The objective was a density of 5.47 g/cm³ (tolerance 0.01 g/cm³) for Co2NiRuSi8 (R3m), adjusted through the pressure. Runs were done in VASP with r2SCAN. The calculations could be set up at 0, 2.5, 5 and 7.5 GPa and at no other settings.

Run one was done at 0 GPa and gave 5.28 g/cm³. It was known that pressure raises the density. As the current value was too low, the search moved to 5 GPa, which gave 5.42 g/cm³. The last two runs, joined by a straight line, indicated about 6.8 GPa. At 7.5 GPa, the closest available, the result was 5.48 g/cm³. That value lay within the tolerance, and the search was closed.

The runs described above are listed below in the order in which they were carried out.

```
pressure (GPa)  density (g/cm³)
0                          5.28
5                          5.42
7.5                        5.48
```